Sought is the biaxial strain in the (0001) plane at which Al2O3 (R-3c) has a volume per atom of 8.33 Å³, within 0.01 Å³. Calculations with rSCAN in VASP are used. Runs are restricted to -2.25, -1.5, -0.75 and 0 %, and no other settings can be used.

At 0 %, a value of 8.43 Å³ is obtained.

It is known that stretching a crystal usually gives it more volume. With the current value too high, −1.5 % was therefore chosen next, and 8.24 Å³ was obtained.

A straight line through the last two runs reaches the target at about −0.79 %. The nearest available setting is −0.75 %, which gives 8.34 Å³.

With this, 8.33 Å³ is matched within the tolerance after three runs, and the search is closed.